Question: at which shear strain between [1-100] and [11-20] does the mean nearest-neighbour distance of NaLuS2 (R-3m) reach 2.734 Å, within 0.002 Å? Calculations with PBE in the unnamed plane-wave code answer it. Calculations can be done at 0, +1.2, +2.4 and +3.6 % and at no other settings.

The search starts at +2.4 %, which gives 2.739 Å. The result is too high. To find the direction, a second run is made at +3.6 %, which gives 2.731 Å. The target of 2.734 Å falls between the results for +2.4 % and +3.6 %, and neither is close enough. The best available is +3.6 %, with 2.731 Å. Interpolating linearly between the two gives about +3.1 %.